The aim was to find the biaxial strain in the (0001) plane for which the volume per atom of Ga4Tl4Se5S3 (P3m1) equals 26.9 Å³ to within 0.1 Å³. To this end, PBE+D3(BJ) calculations were run with Quantum ESPRESSO. The accessible settings are restricted to -2, -1, 0, +1 and +2 %, and no runs are possible at any other value.

At -2 %, a value of 25.5 Å³ was obtained in the first run.

A value that is too low has been obtained up to this point. Since stretching a crystal usually gives it more volume, the setting 0 % is selected next, and the result is 26.3 Å³.

The direction of the last step was correct, but a larger change was required. At +1 %, 26.6 Å³ was obtained.

A linear estimate from the two most recent runs gives about +2.0 %. Since +2 % is the nearest available setting, it was used. The result was 26.9 Å³.

This lies within the tolerance, and the search is ended.